Biaxial strain in the (010) plane as a control parameter for the strain normal to the plane of CuSe2O5 (C2/c)

The target is a strain normal to the plane of 0.6 % for CuSe2O5 (C2/c), with an accepted deviation of 0.1 %. The required biaxial strain in the (010) plane is found from a series of rev-vdW-DF2 calculations in VASP 6.6.1. No setting other than -1.5, -0.75, +0.75 and +1.5 % can be used in a run.

The initial setting is -1.5 %, for which the calculation gives 1.2 %.

The value obtained so far is too high. Since a crystal that is stretched in a plane usually gets thinner across it, the next run is made with -0.75 %, which gives 0.6 %.

With this result inside the tolerance, the search is complete after two runs.